Among 12 sulfur-doped crystals, which has a substitution energy of 3.277 eV, within 0.200 eV? We calculate the substitution energy for one candidate after another with r2SCAN in the unnamed code.

Earlier calculations give the following values of change in volume per atom for the candidates.

| candidate | crystal structure | defect | change in volume (%) |
|---|---|---|---|
| HfC | rock salt | S-doped, cell of 54 atoms | 1.411 |
| Ba2LaNbO6 | C2/m | S-doped, cell of 40 atoms | 2.849 |
| CaMoO4 | I4_1/a | S-doped, cell of 24 atoms | 6.138 |
| Nb2AsP | Imm2 | S-doped, cell of 36 atoms | -0.648 |
| Ta2VO6 | P4_2/mnm | S-doped, cell of 36 atoms | 2.828 |
| Cu2GeO4 | I4_1/amd | S-doped, cell of 28 atoms | 6.178 |
| In7Sb2As5 | C2/m | S-doped, cell of 28 atoms | -1.724 |
| HgSe | zinc blende | S-doped, cell of 54 atoms | -0.468 |
| CdTe | wurtzite | S-doped, cell of 36 atoms | -1.762 |
| Nb4VSe8 | P6_3/mmc | S-doped, cell of 26 atoms | -0.350 |
| Ga2HgSe4 | I-4 | S-doped, cell of 35 atoms | -0.637 |
| CaF2 | fluorite | S-doped, cell of 48 atoms | 3.445 |

In earlier results for sulfur-doped crystals, crystals with a larger change in volume per atom mostly have a higher substitution energy. This rule, which applies to sulfur-doped crystals, directs the search.

1. Start with S-doped Nb2AsP. The result is -0.897 eV.
2. This is too low, so a crystal with a larger change in volume per atom is tried next: S-doped CaF2, whose change in volume per atom is 3.445 %. It gives 7.617 eV.
3. From the last two results, a linear estimate gives a change in volume per atom of roughly 1.359 %. Among the candidates left, S-doped HfC is nearest with 1.411 %. The result is -0.846 eV.
4. Linear estimate from the last two points: a change in volume per atom of about 2.402 %. The closest remaining candidate is S-doped Ta2VO6, at 2.828 %, which gives 4.692 eV.

The search stops here after four runs. The rule and the data collected up to this point place the change in volume per atom of the wanted crystal between 1.411 % and 2.828 %, and none of the remaining candidates falls in that range. Of all results, S-doped Ta2VO6's value of 4.692 eV came closest.